The target is an ionisation energy of 5.53 eV, with a tolerance of 0.05 eV. There are 8 films that contain gallium to choose from. We calculate them one at a time, with PW91 in GPAW. Keep in mind how the structures were prepared. They were relaxed earlier with PBE. Earlier calculations give the band gap of each candidate. The table below lists these values.

| candidate | crystal structure | film | band gap (eV) |
|---|---|---|---|
| Al2GaB3P3N3(10-10) | P31m | 9.6 Å | 1.591 |
| Ga2SbP(11-20) | P3m1 | 6.2 Å | 0.418 |
| Al4Ga6Bi5Sb5(11-20) | – | 9 Å, Bi at the surface | 0.597 |
| Al5Ga5In5As9P6(010) | – | 10 Å, P at the surface | 0.833 |
| Ga2Ge2O7(001) | C2/c | 13.9 Å | 2.696 |
| Al3Ga2As2P3(100) | Imm2 | 7.9 Å | 1.341 |
| Ga2S3(11-20) | R-3c | 9.3 Å | 0.661 |
| GaInAsP(010) | Cm | 8.3 Å | 1.234 |

Earlier work on films that contain gallium gives us a hint. If the band gap is larger, the ionisation energy is mostly higher as well. We follow this hint when choosing. Let us begin with Ga2SbP(11-20). Its ionisation energy is 5.07 eV. The result is below what we want. We turn to Al5Ga5In5As9P6(010), which has a larger band gap of 0.833 eV. Its calculation gives 5.15 eV. The value lies below the target. The next candidate should have a larger band gap. Al3Ga2As2P3(100) has 1.341 eV, and it gives 5.50 eV. That is a match. The crystal meets the target of 5.53 eV, and the search ends after three runs.